## The biaxial strain in the (001) plane at which SnO2 (rutile) attains a given in-plane stress

Calculations with PBE in VASP 6.6.1 serve to find the biaxial strain in the (001) plane at which the in-plane stress of SnO2 (rutile) equals 5.093 GPa within 0.500 GPa. Calculations are available only at -2, -1, +1 and +2 %.

At -2 %, the first run yields -5.636 GPa. The value so far is too low. Since more stretching needs more tensile stress, the next setting is +1 %, which gives 2.517 GPa. By a linear estimate from the last two runs, the target lies at about +1.9 %. The nearest setting, +2 %, yields 4.805 GPa. This is close enough to the target, and three runs suffice.